# Tuning the density of CoCl3 (P6_3/mcm) by share of Cl replaced by Br

Which share of Cl replaced by Br gives CoCl3 (P6_3/mcm) a density of 3.2 g/cm³ within 0.1 g/cm³? Calculations with rev-vdW-DF2 in VASP answer this. The accessible settings are limited to 0, 16.7, 66.7, 83.3 and 100 %.

Starting from 100 % gives 4.9 g/cm³. Too high a value from the first run, made at the outermost setting, leaves one side to search. Running 66.7 % next yields 4.4 g/cm³.

The direction is right, so the search continues further, to 16.7 %, and obtains 3.6 g/cm³. The change was in the right direction but too small, so the next run is at 0 %. It gives 3.2 g/cm³. With the result this close to 3.2 g/cm³, within the tolerance, no further runs are needed. The search took four runs.